This search looks for the biaxial strain in the (111) plane that brings the minimum direct gap of Li2O (antifluorite) to 5.57 eV within 0.02 eV. All runs use PBE in Elk. Before these calculations, all structures were relaxed with PBEsol. The available settings are -1.6, -0.8, 0, +0.8 and +1.6 %, and runs at settings in between are not possible.

A first run at +1.6 % comes out at 5.21 eV. Too low at the extreme setting means the remaining settings are all on one side. The next run uses 0 % and returns 5.44 eV. Using a straight line through the two latest results gives about -0.90 %, and the run at -0.8 %, the nearest setting, gives 5.51 eV. Next, -1.6 % is chosen as the setting nearest to -1.49 %, where a straight line through the last two runs meets the target. It gives 5.58 eV. Here the result falls within the tolerance around the target 5.57 eV, and the search ends.